### Finding the pressure at which Co3O4 (Fd-3m) reaches a target density

Problem: for Co3O4 (Fd-3m), which pressure brings the density to 6.12 g/cm³ within 0.01 g/cm³? Each trial is a PBE calculation in VASP. The search is restricted to 0, 1.5, 3 and 4.5 GPa, since no other settings can be run.

At 0 GPa, the first run gives 6.03 g/cm³.

So far the result is too low, and pressure raises the density. This points to 1.5 GPa, which gives 6.08 g/cm³.

By a straight line through the last two runs, the target lies at about 2.7 GPa. Running 3 GPa, the closest available, yields 6.12 g/cm³.

This matches 6.12 g/cm³ within the tolerance, which ends the search.